**Finding the pressure at which AlB3N4 (P-6m2) reaches a target mean nearest-neighbour distance**

The task is to find the pressure at which AlB3N4 (P-6m2) has a mean nearest-neighbour distance of 1.553 Å, to within 0.001 Å. Calculations with r2SCAN+D3(BJ), performed in VASP 6.6.1, provide the answer. Runs are available at 0, 2, 4 and 6 GPa and at no other settings.

A first calculation is made at 0 GPa. The result is 1.556 Å. It is known that pressure usually brings the atoms closer together. With the present value too high, the search therefore continues with 2 GPa, and the result is 1.553 Å. The search ends here after two runs: 2 GPa gives 1.553 Å, which meets the target.